The task is to find the biaxial strain in the (010) plane at which Ti3GeO8 (Cmmm) has a density of 4.64 g/cm³, to within 0.02 g/cm³. The calculations use PBE in VASP 6.6.1. Our choice is restricted to -2.4, -1.2, 0, +1.2 and +2.4 %, because these are the only settings at which a run can be done.

The starting run at 0 % comes out at 4.55 g/cm³. At this point the value is too low. Recall that stretching a crystal usually lowers its density. Following this, we move to -2.4 %, which gives 4.74 g/cm³. A linear estimate from the last two runs puts the target near -1.1 %. We run at -1.2 %, the closest available setting, and get 4.64 g/cm³. That is within the tolerance, and the search ends here.